The question is at which biaxial strain in the (0001) plane the mean nearest-neighbour distance of MgZnO2 (R3m) reaches 1.9759 Å, within 0.0010 Å. It is answered by rigid-ion Morse calculations in LAMMPS 22 Jul 2025. Runs may be carried out at -1.2, 0, +1.2 and +2.4 %, and at no other settings.

The first run is made at 0 %, and 1.9681 Å is obtained. Because stretching a crystal usually moves its atoms apart, a value that is too low indicates on which side the next setting should lie. The setting +1.2 % was taken and yielded 1.9758 Å. The target of 1.9759 Å is reached within the tolerance. No further settings were tried.